Target: a minimum direct gap of 1.23 eV, within 0.05 eV, for one of 10 crystals of four elements. Calculations are done one at a time with PBEsol+D3(BJ) in Quantum ESPRESSO 7.5. All calculations start from structures relaxed with r2SCAN.

Listed below is the mean atomic mass of every candidate, known in advance.

```
candidate            mean atomic mass (u)
AlIn3As2P2 (Pmm2)                    72.9
BaSn2PbO6 (Amm2)                     67.8
Mg2Zn2CdSe5 (I-4m2)                  68.7
La4SeS3O4 (Cm)                       66.2
NaAuC2N2 (R-3)                       45.3
Ga3InAs2P2 (Cm)                      67.0
MgIn4CdSe8 (F-43m)                   87.7
Mg2ZnCdO4 (R-3m)                     36.3
Zn4TeSeS2 (P3m1)                     66.5
NaLaSn2O6 (Fm-3m)                    49.5
```

Earlier results for crystals of four elements show that those with a higher mean atomic mass mostly have a smaller minimum direct gap. This guides the choice.

First candidate: Mg2ZnCdO4, with a minimum direct gap of 1.78 eV. The result is above target. Next comes NaLaSn2O6, whose mean atomic mass is higher at 49.5 u, and it gives 1.56 eV. Drawing a straight line through the two latest points gives a mean atomic mass of roughly 69.3 u. Mg2Zn2CdSe5, with 68.7 u, is nearest and yields 1.30 eV. The last two results, joined by a straight line, point to a mean atomic mass of about 73.9 u. Taking AlIn3As2P2, at 72.9 u, gives 0.46 eV. Stopping here. Between 68.7 u and 72.9 u is where the mean atomic mass of the wanted crystal should be, judging by the results and the search rule, yet every remaining candidate falls outside that range. Mg2Zn2CdSe5 came closest, with 1.30 eV. The target was 1.23 eV.